## Finding the pressure that gives Nb (bcc) a set Fermi velocity

The task was to find the pressure that brought the Fermi velocity of Nb (bcc) to 6.04 ×10⁵ m/s, within 0.02 ×10⁵ m/s. Calculations were done with PBE in FLEUR MaX-R8.1. The structures had been relaxed beforehand with PBEsol. The available runs covered 0, 5, 10 and 15 GPa and no other settings.

The search began at 0 GPa, with a result of 5.70 ×10⁵ m/s.

Because the first run, at an extreme setting, already gave a value that was too low, the search could only move in one direction. 5 GPa came next and gave 5.83 ×10⁵ m/s.

From a straight line through the last two points, the target lay at about 13.1 GPa. The run at 15 GPa, the nearest setting, gave 6.05 ×10⁵ m/s.

This met the target of 6.04 ×10⁵ m/s within the tolerance after three runs in total.